The minimum direct gap of Na3BiO4 (Cmmm) as a function of biaxial strain in the (001) plane

For Na3BiO4 (Cmmm), we seek the biaxial strain in the (001) plane that brings the minimum direct gap to 1.04 eV, allowing a deviation of 0.01 eV. The values come from FLEUR calculations with PBE. Before these calculations, all structures were relaxed with PBEsol. Calculations are available at -2.4, -1.6, -0.8 and 0 % and at no other settings.

A first calculation is made at 0 % and returns 0.96 eV. Since the first run sat at a limit of the range and undershot, the remaining candidates all lie on one side. Of these, -0.8 % comes next, with a result of 1.00 eV.

According to a straight line through the two most recent results, the target lies at about -1.60 %. Since the nearest setting available is -1.6 %, the next run is made there and gives 1.03 eV. Since this falls within the tolerance, the search is complete.